At what biaxial strain in the (0001) plane does the volume per atom of Si3GeO8 (P321) come to 15.895 Å³, within 0.060 Å³? To find out, calculations were run with PBEsol in GPAW. Calculations are available only at the settings -2, -1, 0, +1 and +2 %.

The first run, at 0 %, gives 16.324 Å³. It is established that stretching a crystal usually gives it more volume. Since the value so far is too high, the search moved to −2 %, where the calculation gave 15.762 Å³.

The target is bracketed by the runs at −2 % and 0 %. A calculation at −1 %, in between, gives 16.041 Å³. No setting satisfies the tolerance in this case. The results for −2 % and −1 %, which are neighbours among the available settings, bracket the target of 15.895 Å³ without either coming close enough. The best of them is −2 %, with 15.762 Å³. On a straight line between the two results, the target corresponds to about −1.5 %.